At which strain along the line at right angles to a shortest lattice vector under uniaxial stress does the band gap of GaTe (single layer) reach 1.38 eV, within 0.01 eV? This is determined by calculations with PBEsol in VASP 6.6.1. Calculations can be carried out at 0, +1, +2 and +3 % and at no other settings.

The first run is made at 0 %. Result: 1.52 eV. Since the first run, at the outermost setting, came out too high, the search is confined to the settings on one side of it. The next run, at +1 %, gave 1.46 eV. The linear estimate is about +2.3 %. Nearest setting: +2 %. Result: 1.40 eV. Right direction, too short a step. A run further on, at +3 %, gives 1.34 eV. No setting meets the tolerance. The target of 1.38 eV lies between the results for +2 % and +3 %, which are neighbouring settings, but neither result is close enough. The closest is +2 %, with 1.40 eV. A straight line between the two results reaches the target at about +2.3 %.

A record of all runs, in chronological order, is given below.

| strain (%) | band gap (eV) |
|---|---|
| 0 | 1.52 |
| 1 | 1.46 |
| 2 | 1.40 |
| 3 | 1.34 |